The question was at which pressure the band gap of ZnSnO2 (P4mm) came to 0.69 eV, within 0.04 eV. This was answered by LDA calculations in SIESTA. Settings available for the runs: 0, 1.5, 3 and 4.5 GPa. Nothing in between could be run.

A first calculation at 1.5 GPa gave 0.97 eV. Too high. With only one point the direction was not known, so a second run followed at 4.5 GPa, giving 0.48 eV. A straight line through the last two runs reached the target at about 3.2 GPa. The nearest available setting was 3 GPa, which gave 0.70 eV. This result was close enough to the target of 0.69 eV, within the tolerance, and the search was finished.